This search concerns PbS2 (I4/mcm): which biaxial strain in the (100) plane gives a density of 6.34 g/cm³, within 0.01 g/cm³? Each run is an SCAN calculation in VASP. The settings available for the runs are -1, -0.5, 0, +0.5 and +1 %, and no others.

At 0 %, the first result is 6.39 g/cm³.

The current value is too high. From physics, stretching a crystal usually lowers its density. That points us to +1 %, and the run gives 6.34 g/cm³. That result is close enough to the target of 6.34 g/cm³, and we stop after two runs.